Find the biaxial strain in the (11-20) plane for which the minimum optical phonon frequency of Al3P2N (P3m1) equals 90.44 cm⁻¹, within 0.50 cm⁻¹. The calculations use PBEsol and run in VASP. A calculation is possible at -1.6, -0.8, 0, +0.8 and +1.6 %, but at no other setting.

The first run is at 0 %. It gives 86.78 cm⁻¹. We are too low, but one run cannot show the way. The next run is at -1.6 %. It gives 80.35 cm⁻¹. The last two runs define a straight line. On it, the target lies at roughly +0.91 %. The closest setting we can use is +0.8 %, which gives 88.74 cm⁻¹. Draw a straight line through the last two results. It meets the target near +1.29 %. We run at +1.6 %, the closest setting. The result is 90.76 cm⁻¹. That is within the tolerance, and no further run is needed.

Here are the runs from this exercise, listed in the order they were made.

| strain (%) | min. optical phonon at Γ (cm⁻¹) |
|---|---|
| 0 | 86.78 |
| -1.6 | 80.35 |
| 0.8 | 88.74 |
| 1.6 | 90.76 |